I looked among 12 crystals of space group C2/m for a formation energy of -0.8018 eV/atom, within 0.0900 eV/atom. The formation energy was calculated for one candidate after another, with PBEsol in VASP 6.6.1.

The known mean atomic mass of the candidates is as follows.

```
candidate   mean atomic mass (u)
Ta2Mo2CN3                  75.98
NbCuO3                     40.89
GaInSe3                    84.29
FeNi4Pd2                   71.92
Pb4Te2SeS                 149.38
BaWP2O8                    42.59
YInN2                      57.94
In2CuSn                   102.97
WMoO5                      51.40
In2CoAg3O6                 59.01
GeSnTe2                   111.63
BiAs                      141.95
```

For crystals of space group C2/m, earlier results indicate that a higher mean atomic mass mostly goes with a higher formation energy, and I chose the candidates with this in mind.

I started with WMoO5, which gives -2.0773 eV/atom.

The result lies below the target, so the next candidate was In2CuSn, with a higher mean atomic mass of 102.97 u. Its result is 0.0934 eV/atom.

The linear estimate from the last two results is a mean atomic mass of about 81.70 u. Among the remaining crystals, GaInSe3 with 84.29 u is nearest, and its result is -0.4056 eV/atom.

A straight line through the last two results puts the target at a mean atomic mass of about 69.46 u. Of the remaining candidates, FeNi4Pd2 comes closest (71.92 u), and it gives 0.0204 eV/atom.

The result for FeNi4Pd2 moved away from the target, against the rule of thumb, so the mean atomic mass is not all that counts. I continue the search. Since the result is too high, the next candidate has a lower mean atomic mass. I chose YInN2 (57.94 u), which gives -0.8602 eV/atom.

I therefore take this crystal as the answer to the search, after five runs in total.